At which biaxial strain in the (001) plane does the volume per atom of TaNb3N4 (Pmm2) come to 11.70 Å³, within 0.05 Å³? This is determined here with PET-OMat-S calculations carried out in UPET 0.3.1. Runs can be carried out only at 0, +1.5, +3 and +4.5 %, so the answer has to be found among these settings.

Starting at +1.5 %, the calculation returns 11.31 Å³. So far the value is too low. Since stretching a crystal usually gives it more volume, the next setting should lie on the side that corrects this, and +3 % was chosen. It gave 11.55 Å³. A linear estimate from the last two points puts the target at roughly +3.9 %. The next run is therefore made at +4.5 %, the nearest available setting, and gives 11.81 Å³. The target of 11.70 Å³ lies between the results for +3 % and +4.5 %, which are neighbouring settings, yet neither result falls within the tolerance. The closest is +4.5 %, with 11.81 Å³. A straight line between the two results reaches the target at about +3.9 %.